To find a mean nearest-neighbour distance of 1.90 Å within 0.03 Å among 12 crystals of four elements, the candidates are calculated one by one with PET-OMAD-S in UPET.

For all candidates, the mean atomic mass is already available, as listed below.

| candidate | structure | mean atomic mass (u) |
|---|---|---|
| PbSbAsO6 | P312 | 56 |
| LaAlAu3Si | P2/m | 131 |
| Mg6WSeO12 | R-3 | 30 |
| In2CoAg3O6 | C2/m | 59 |
| GeSnTeSe | P4/mmm | 99 |
| Cu2BiSbS4 | Pmn2_1 | 73 |
| Zn2Cd4Se3S3 | Pm | 76 |
| Y6ScAlN8 | R-3m | 45 |
| Na2La2Si3O10 | I4/mmm | 33 |
| Ba2HfTiO6 | P4/mmm | 60 |
| Mg5TeSe3S | Cm | 52 |
| Al4SbAs2P | P-42m | 51 |

For crystals of four elements, earlier results indicate that the mean atomic mass and the mean nearest-neighbour distance mostly rise together: a higher mean atomic mass tends to accompany a larger mean nearest-neighbour distance. The choice of candidates follows this. The search starts with Y6ScAlN8, whose mean nearest-neighbour distance comes out as 2.34 Å. This result is too high, so the next candidate has a lower mean atomic mass: Mg6WSeO12, with 30 u. It gives 1.91 Å. This crystal matches the target 1.90 Å, so the search stops here after two runs.